We searched for the biaxial strain in the (0001) plane that brought the volume per atom of BaZrSi3O9 (P-6c2) to 14.48 Å³, to within 0.04 Å³, using PBE calculations in VASP 6.6.1. Only a fixed set of settings was available for the simulations: -4.5, -3, -1.5 and 0 %.

The search began at -4.5 %, which gave 13.97 Å³. The value so far was too low. Since stretching a crystal usually gives it more volume, the next run used -3 %, which gave 14.23 Å³. A straight line through the last two runs reached the target at about -1.6 %. The nearest available setting was -1.5 %, which gave 14.48 Å³. With that, the target of 14.48 Å³ was met, and the search stopped.